Using PET-OMAD-S in UPET 0.3.1, I searched for the share of As replaced by P at which AlAs (zinc blende) has a transverse speed of sound of 3.687 km/s, with a tolerance of 0.060 km/s. For this part of the report, the only settings that could be modelled were 0, 25, 50, 75 and 100 %.

The first run, at 0 %, gives 3.140 km/s. The first run used the setting at one end of the available range, and the value it gave was too low. This meant that only the settings on one side of it were left to try, so the next run used 50 %, which gave 3.545 km/s. The last two runs, joined by a straight line, point to about 68 %. At 75 %, the closest setting to that, the value is 3.851 km/s. None of the available settings met the tolerance. The target, 3.687 km/s, lies between the results for 50 % and 75 %, two neighbouring settings, and 50 % comes closest with 3.545 km/s. Drawing a straight line between the two results gives an estimate of about 62 % for the target.